Among 10 crystals of space group R3 that contain sulfur, I searched for one with a band gap within 0.100 eV of 1.804 eV, calculating the candidates one at a time with GLLB-SC in GPAW. The crystal structures come from an earlier relaxation with PBEsol. The mean atomic mass of each candidate is already known and is listed below.

| candidate | mean atomic mass (u) |
|---|---|
| Cu6Hg3As4S12 | 67 |
| AlGa2InS6 | 47 |
| Zn3SeS2 | 57 |
| Zn3TeS2 | 65 |
| Mg6TeSeS4 | 40 |
| Mg3SeS2 | 36 |
| Cd6TeSeS4 | 84 |
| ZnCd5S6 | 68 |
| Zn6TeSeS4 | 61 |
| ZnCdSi2S6 | 43 |

I relied on a trend seen in earlier results for crystals of space group R3 that contain sulfur: where the mean atomic mass is higher, the band gap mostly falls.

My first calculation was for ZnCd5S6. The result is 2.583 eV. Too high, so I looked for a higher mean atomic mass and took Cd6TeSeS4 (84 u). The result is 1.798 eV. This meets the target: Cd6TeSeS4 gives 1.798 eV, after two runs in all.